**On the biaxial strain in the (001) plane needed for a given minimum optical phonon frequency in CeO2 (fluorite)**

At which biaxial strain in the (001) plane does the minimum optical phonon frequency of CeO2 (fluorite) reach 295 cm⁻¹, within 2 cm⁻¹? Calculations with PBEsol in VASP 6.6.1 answer this. Runs could be performed at -1.5, -0.75, 0, +0.75 and +1.5 % and at no other settings.

A first calculation at 0 % gives 280 cm⁻¹. Too low as it stands, the result leaves the direction open, so the next run is placed at -1.5 %. It gives 296 cm⁻¹. That result is within the tolerance, and no further runs were needed.